Target maximum zone-centre phonon frequency without LO shift of ZnS (zinc blende): scan over biaxial strain in the (001) plane

This search looked for the biaxial strain in the (001) plane at which ZnS (zinc blende) had a maximum zone-centre phonon frequency without LO shift of 258.1 cm⁻¹, within 1.0 cm⁻¹. All runs used PBE in Quantum ESPRESSO. The available settings were -1.5, 0, +1.5 and +3 %, and no runs were made at other values.

We started at 0 %, which gave 262.7 cm⁻¹. Because the value was too high and one run could not tell the direction, the next run was placed at +1.5 %. It gave 257.8 cm⁻¹. With this result inside the tolerance, the search was complete after two runs. From interpolation between the runs, the setting for exactly 258.1 cm⁻¹ was estimated at about +1.41 %.